There are 8 crystals of space group P2_1/c to choose from. We want a minimum direct gap of 4.385 eV, with a tolerance of 0.100 eV. The unnamed code computes one candidate at a time with PBEsol. Earlier calculations give the volume per atom of each candidate. The table lists these values.

```
candidate  volume per atom (Å³)
SnO2                     13.912
ZrO2                     11.626
ZrSe2                    22.693
MgSc2GeO6                 9.956
FeSbTe                   19.752
Sb2Se5                   28.657
ZrS2                     19.871
ZrSnO4                   12.480
```

For crystals of space group P2_1/c, volumes per atom and minimum direct gaps mostly move in opposite directions in earlier results. So a larger volume per atom points to a smaller minimum direct gap. The choice follows this rule. We start with ZrSe2. The result is 0.531 eV. The value falls short of the target. We pick a smaller volume per atom. MgSc2GeO6 has 9.956 Å³ and yields 4.445 eV. This crystal fits. The search is complete after two runs.